For CF4 (C2/c), we search for the pressure that gives a lattice parameter a of 7.978 Å within 0.020 Å, using rVV10 in the unnamed plane-wave code. Runs exist only at the following settings: 0, 1, 2, 3 and 4 GPa.

A first run at 0 GPa returns 8.356 Å.
So far the result is too high. Because pressure usually shortens the lattice parameters, the next run uses 2 GPa and obtains 8.072 Å.
A straight line through the last two runs reaches the target at about 2.7 GPa. The nearest available setting is 3 GPa, which gives 7.989 Å.
With this result inside the tolerance, the search is complete.